The aim is to find, among 8 crystals that contain hafnium, a crystal whose shear modulus is 130.9 GPa within 3.0 GPa. We use PBEsol in VASP 6.6.1 and calculate one candidate at a time.

For each candidate the volume per atom is already known from earlier calculations:

| candidate | structure | volume per atom (Å³) |
|---|---|---|
| HfFe2 | cubic Laves | 13.537 |
| HfAlAu | half-Heusler | 19.949 |
| ZrHfCO | P3m1 | 12.086 |
| HfTi4N5 | Immm | 9.770 |
| Li2HfN2 | P-3m1 | 9.747 |
| HfNbC | R3m | 14.805 |
| Hf3TaC4 | P-43m | 15.061 |
| HfWC | P3m1 | 13.775 |

Among crystals that contain hafnium, a larger volume per atom has in earlier results mostly gone with a lower shear modulus, and we use this to pick the next candidate. We start with HfTi4N5, which gives 189.2 GPa. Since the value is too high, we move to HfWC, which has a larger volume per atom (13.775 Å³). The result is 115.6 GPa. Linear estimation from the last two results points to a volume per atom of about 12.942 Å³. Next is HfFe2, closest at 13.537 Å³, giving 83.5 GPa. The rule of thumb fails for HfFe2, whose result lies further from the target. So the volume per atom is only part of the story, and we go on. Since the value is too low, we move to ZrHfCO, which has a smaller volume per atom (12.086 Å³). The result is 131.5 GPa. The search ends here, since this crystal is the one sought.